Among 10 crystals of space group Pnma that contain phosphorus, we seek one whose density is 5.886 g/cm³ within 0.200 g/cm³, calculating candidates one by one with PBEsol in the unnamed code. For each candidate, the mean atomic mass is available beforehand, as shown below.

```json
[
  {"candidate": "FeP", "mean atomic mass (u)": 43.41},
  {"candidate": "Ag3PO4", "mean atomic mass (u)": 52.32},
  {"candidate": "YP2", "mean atomic mass (u)": 50.28},
  {"candidate": "Li3PO4", "mean atomic mass (u)": 14.47},
  {"candidate": "ZrRuP", "mean atomic mass (u)": 74.42},
  {"candidate": "Na3PO4", "mean atomic mass (u)": 20.49},
  {"candidate": "AlSiP3", "mean atomic mass (u)": 29.60},
  {"candidate": "NaMnPO4", "mean atomic mass (u)": 24.70},
  {"candidate": "MgNi2P", "mean atomic mass (u)": 43.17},
  {"candidate": "CuPS", "mean atomic mass (u)": 42.19}
]
```

Earlier results for crystals of space group Pnma that contain phosphorus show that those with a higher mean atomic mass mostly have a higher density, and this guides the choice of candidate. For NaMnPO4, the first crystal calculated, the density is 3.481 g/cm³. The next candidate, FeP, has a higher mean atomic mass, namely 43.41 u, since the last result was too low. Its value is 6.593 g/cm³. Joining the last two results by a straight line suggests a mean atomic mass near 39.16 u. Among those left, CuPS (42.19 u) is the nearest and gives 4.139 g/cm³. As the result falls short of the target, the next candidate should have a higher mean atomic mass. MgNi2P, with 43.17 u, yields 5.758 g/cm³. As the value lies within the tolerance of the target, this crystal is the one sought, found after four runs.